We search 12 crystals that contain aluminium for one with a volume per atom of 20.019 Å³ to within 0.500 Å³, computing each candidate in turn with r2SCAN in VASP 6.6.1.

For all candidates, the mean atomic mass is available beforehand:

```
candidate      structure  mean atomic mass (u)
AlGaIn4N6             Cm                    53
Al2SnC2            P-3m1                    39
Al4In2P5N             Cm                    42
Al5InN6               R3                    28
LaY2Al3O9             Cm                    36
LiTi2AlO6         P4/mmm                    23
Ti4AlPbC2          P-6m2                    56
AlGa4InAs5P           Cm                    69
Al6Co2NiRu3         Cmmm                    53
TaAlSiC              R3m                    62
Al3Ga3Sb2As3P       P31m                    66
KAlGe             P4/nmm                    46
```

Earlier results for crystals that contain aluminium show that a higher mean atomic mass mostly goes with a larger volume per atom, which guides the choice of candidates.

Starting with LiTi2AlO6, we obtain a volume per atom of 10.893 Å³.

The value is too low. Next comes KAlGe, with a higher mean atomic mass of 46 u, giving 25.371 Å³.

From a straight line through the latest two points, the target corresponds to a mean atomic mass of about 37 u. We calculate LaY2Al3O9 (36 u), the closest match, and obtain 12.158 Å³.

Linear estimation gives a mean atomic mass of about 42 u for the target. Among the candidates left, Al4In2P5N lies nearest at 42 u, and its result is 20.166 Å³.

The search concludes with this crystal, which matches the target.